This part of the data set records a search for the pressure that brings the minimum direct gap of ZrPbN2 (P3m1) to 0.591 eV, to within 0.020 eV, using calculations with LDA in CP2K 2026.2. Calculations in this data set can be run only at 0, 1.5, 3, 4.5 and 6 GPa, and no intermediate settings are available.

A first calculation at 6 GPa returns 0.407 eV. The search began at one end of the settings, where the result turned out too low. Only one direction was left open after that, and the following run, at 3 GPa, gave 0.585 eV. With this the search was complete, since the result is within the tolerance.